Here, PBE calculations in VASP locate the biaxial strain in the (001) plane that gives Ni4Hg3Sn3 (P2/m) a strain normal to the plane of 2.1 % to within 0.2 %. Runs are possible at -1.5, -0.75, +0.75 and +1.5 % only.

At +0.75 %, the first calculation gives -0.8 %. The current value is too low. It is known that a crystal that is stretched in a plane usually gets thinner across it. This points the search to -1.5 %, and the run there gives 2.0 %. With this result inside the tolerance, the search concludes after two runs.